At which biaxial strain in its plane does the band gap of In6TeSe3S2 (single layer) come to 1.303 eV, within 0.030 eV? This was answered with PBE calculations in VASP. Runs were possible only at -1.2, 0, +1.2 and +2.4 %.

Run 1 was made at 0 % and gave 1.482 eV. The value was above the target. With a single run the direction was unknown, so a second run followed at -1.2 %, giving 1.687 eV. A linear estimate from the last two runs put the target near +1.0 %. The run at +1.2 %, the closest setting available, gave 1.282 eV. The tolerance was met at this point, and the search for 1.303 eV was complete.